For HgTe (zinc blende), we want the pressure that gives a Young's modulus of 32.81 GPa within 0.60 GPa. Calculations with PBEsol in Quantum ESPRESSO 7.5 settle this. The set of possible settings is limited to 0, 2, 4 and 8 GPa.

At 0 GPa, the first result is 37.78 GPa.

An extreme setting was used first, and the result was too high. The remaining candidates all lie on one side of it. Next is 4 GPa, with a result of 33.17 GPa.

That is close enough to the target of 32.81 GPa, and the search stops.